Question: which share of Na replaced by K gives NaF (rock salt) a lattice parameter a of 4.887 Å, to within 0.030 Å? Runs with Quantum ESPRESSO at the PBEsol level settle it. The calculations are limited to 0, 25, 50, 75 and 100 %.

At 75 %, the starting value is 5.179 Å. Since the value is too high and one run leaves the direction open, we test 25 % and get 4.875 Å. The target, 4.887 Å, is met within tolerance, and the search ends. Between the runs, an interpolation puts exactly 4.887 Å near 27.0 %.